Here the task is to find which biaxial strain in the (010) plane gives Ba2LaNbO6 (C2/m) an in-plane stress of 1.43 GPa, within 0.30 GPa, and PET-OMat-S calculations in UPET 0.3.1 do the work. Now, runs can be done at -1.5, -0.75, +0.75 and +1.5 %, but not at any other setting.

The first run is at −0.75 %, and it comes out at −1.63 GPa. What we have so far is too low. Physics helps here: more stretching needs more tensile stress. Following that, the next setting is +1.5 %, and it gives 2.92 GPa. A straight line through the last two runs reaches the target at about +0.76 %. The nearest setting we can use is +0.75 %, and it gives 1.52 GPa. This lands close enough to 1.43 GPa, so we are done after three runs.